## Finding the strain along [110] under uniaxial stress at which LaAlO3 (cubic perovskite) reaches a target volume per atom

We sought the strain along [110] under uniaxial stress at which the volume per atom of LaAlO3 (cubic perovskite) reaches 11.22 Å³, within 0.02 Å³, using PBE calculations in Quantum ESPRESSO 7.5. Only the settings -3, -1.5, 0, +1.5 and +3 % are accessible in the present set of runs.

We started at -1.5 %, which gives 11.03 Å³. At this stage the result was too low. It is known that stretching a crystal usually gives it more volume, so +1.5 % was chosen next, giving 11.22 Å³. This lies within the tolerance, and the search for 11.22 Å³ ended after two runs.